The volume per atom of Ba2HfO4 (I4/mmm) depends on the biaxial strain in the (110) plane. Target: 16.174 Å³, tolerance 0.020 Å³. Each run is a PBEsol calculation in VASP. We can run at -1, -0.5, 0, +0.5 and +1 % and at no other setting.

We begin at 0 % and get 16.287 Å³. The value so far is too high. Since stretching a crystal usually gives it more volume, the next setting is -0.5 %. It gives 16.183 Å³. That meets the target of 16.174 Å³ within the tolerance. No further runs are needed.